I wanted to find the biaxial strain in the (0001) plane at which Ga4SeS3 (P3m1) has a minimum direct gap of 1.00 eV (tolerance 0.03 eV), so I ran GPAW with PBE+D3(BJ) at several settings. Runs are possible only at -0.75, 0, +0.75 and +1.5 %.

I started at 0 % and got 1.33 eV. That is too high, and from one run I couldn't tell which way to go, so I tried +0.75 % next. It gave 1.16 eV. The last two runs, joined by a straight line, point to about +1.46 %. I went with +1.5 %, the closest I could do, which gave 1.00 eV. That falls within the tolerance, so I did not need further runs. It took three runs in all.

I have put all of these runs in a table below, in the order they were done.

```
strain (%)  minimum direct gap (eV)
0                              1.33
0.75                           1.16
1.5                            1.00
```